At which biaxial strain in the (0001) plane does the minimum direct gap of Li8HfO6 (R-3) reach 6.88 eV, within 0.02 eV? Calculations with HSE06@PBE in GPAW 26.7.0 are used to find it. The structures used here come from an earlier relaxation with PBE. Runs are possible at -1, 0, +1 and +2 % only.

A first calculation at 0 % yields 7.20 eV. This is above the target. One run does not show which way to go, so a second run is made at -1 %. It gives 7.34 eV. A straight line through the last two runs reaches the target at about +2.3 %. The nearest available setting is +2 %, which gives 6.89 eV. That meets the target of 6.88 eV. Search complete.